Among 14 crystals of space group R-3, I looked for one with a band gap of 4.4 eV, within 0.2 eV, calculating one at a time with r2SCAN in GPAW.

Here is the mean nearest-neighbour distance for each candidate, taken from earlier calculations:

| candidate | mean nearest-neighbour distance (Å) |
|---|---|
| NiSnO3 | 2.0326 |
| Pd3PtAs8 | 2.4506 |
| SnPbB2O6 | 1.5633 |
| ZnCdC2O6 | 1.4697 |
| LiAsO3 | 1.8652 |
| LiNbO3 | 1.9246 |
| Si3C | 1.8581 |
| LiPF6 | 1.6766 |
| Sr2ScBiO6 | 2.1743 |
| NbAl10W | 2.7153 |
| TiCoO3 | 1.9097 |
| LiBiF6 | 2.0059 |
| MgSnB2O6 | 1.5190 |
| LuScB2S6 | 1.9822 |

To choose, I relied on what earlier results show for crystals of space group R-3: where the mean nearest-neighbour distance is larger, the band gap is mostly smaller.

LiPF6 came first and gave 9.0 eV. The value was above the target. Going to a larger mean nearest-neighbour distance meant Pd3PtAs8, at 2.4506 Å, which gave 0.0 eV. A linear estimate from the last two results gives a mean nearest-neighbour distance of about 2.0722 Å. The nearest candidate still left was NiSnO3 (2.0326 Å), which gave 1.9 eV. Since the result was too low, I moved to a crystal with a smaller mean nearest-neighbour distance, LiAsO3 (1.8652 Å), and got 4.4 eV. That matches the target of 4.4 eV, so the search among the crystals ended here after four runs.